### Search over biaxial strain in the (001) plane for a chosen volume per atom in Ti2NiPd3Ge3 (Amm2)

This section records a search for the biaxial strain in the (001) plane that brings the volume per atom of Ti2NiPd3Ge3 (Amm2) to 14.84 Å³, with a tolerance of 0.02 Å³. All runs use PBEsol in GPAW. Calculations are available only at the following settings: -2.25, -1.5, -0.75 and 0 %.

The first run, at -0.75 %, gives 14.74 Å³. It is known that stretching a crystal usually gives it more volume. With the current value too low, the next run therefore uses 0 % and returns 14.85 Å³. The result agrees with the target of 14.84 Å³ within the tolerance, so the search stops here. An interpolation between the runs places exactly 14.84 Å³ at about -0.068 %.